## Pressure and the volume per atom of AlGa2In3P6 (Pm)

This section asks one question. What pressure gives AlGa2In3P6 (Pm) a volume per atom of 22.473 Å³, within 0.070 Å³? Runs with r2SCAN in VASP 6.6.1 settle it. We can compute results at 0, 1.5, 3 and 6 GPa, and at no other setting.

First, a run at 0 GPa. It gives 22.870 Å³.

The value so far is too high. It is known that pressure lowers the volume per atom. The next run therefore used 1.5 GPa and gave 22.445 Å³.

This matches the target within the tolerance, so the search ends after two runs.